KLiSn4Cl10 (I422): pressure required for a given lattice parameter c

Objective: a lattice parameter c of 13.537 Å ± 0.040 Å for KLiSn4Cl10 (I422), reached by adjusting the pressure. Method: r2SCAN, run in VASP 6.6.1. Runs can only be made at the following settings: 0, 1.5, 3 and 4.5 GPa.

A first run at 4.5 GPa gives a value of 13.040 Å. Status: the value is too low. It is known that pressure usually shortens the lattice parameters. Setting 1.5 GPa lies on the side this indicates, and its result is 13.517 Å. This agrees with the target within tolerance, which ends the search.